## Screening crystals of space group P4/nmm for a chosen Debye temperature

The target is a Debye temperature of 489.1 K, within 10.0 K. The candidates are 9 crystals of space group P4/nmm. Each run uses PET-OMat-S in UPET on one candidate.

The following table gives the mean atomic mass of each candidate, known beforehand.

| candidate | mean atomic mass (u) |
|---|---|
| NaMgAs | 41 |
| NbSiP | 51 |
| LaAgSb2 | 123 |
| NbSiBi | 110 |
| CaMnZn | 53 |
| SrClF | 47 |
| TaNb | 137 |
| TaVN | 82 |
| LiScC2 | 19 |

Within crystals of space group P4/nmm, the Debye temperature is mostly lower where the mean atomic mass is higher. This rule from earlier results directs the search.

The search starts with TaNb. The result is 142.3 K. This is below the target. The next crystal is NbSiP, whose mean atomic mass of 51 u is lower. It gives 591.2 K. A linear estimate from the last two results gives a mean atomic mass of about 71 u. The closest remaining candidate is TaVN, with 82 u. Its result is 490.5 K. The target of 489.1 K is reached within the tolerance. This crystal is the answer, found after three runs.